Target: an ionisation energy of 5.7 eV, within 0.1 eV. Candidates: 9 films that contain strontium. Method: LDA in Quantum ESPRESSO 7.5, one calculation per candidate.

The table below shows each candidate's band gap, as found in earlier calculations.

| candidate | crystal structure | film | band gap (eV) |
|---|---|---|---|
| Sr2ZrTiO6(100) | I4/m | 5.6 Å | 3.66 |
| SrAgAs(11-20) | P6_3/mmc | 4.4 Å | 0.59 |
| Sr2CaF6(11-20) | P-3m1 | 7.9 Å | 5.79 |
| BaSrCuO3(010) | Imm2 | 8.0 Å | 0.76 |
| Sr2MgWO6(100) | I4/m | 5.5 Å | 2.74 |
| Sr2HfTiO6(100) | I4/m | 5.5 Å | 3.64 |
| Sr3Ca2O5(010) | C2/m | 3.5 Å | 2.12 |
| SrS(001) | rock salt | 14.8 Å | 2.16 |
| SrTiO3(100) | I4/mcm | 8.2 Å | 2.52 |

Previous results for films that contain strontium point to a simple pattern. Where the band gap is larger, the ionisation energy is mostly higher as well, and the search follows that.

1. Candidate one is Sr2MgWO6(100), and it gives 5.2 eV.
2. That is too low, so a crystal with a larger band gap is next: Sr2HfTiO6(100), whose band gap is 3.64 eV. It gives 5.7 eV.

This crystal meets the target, so the search is done.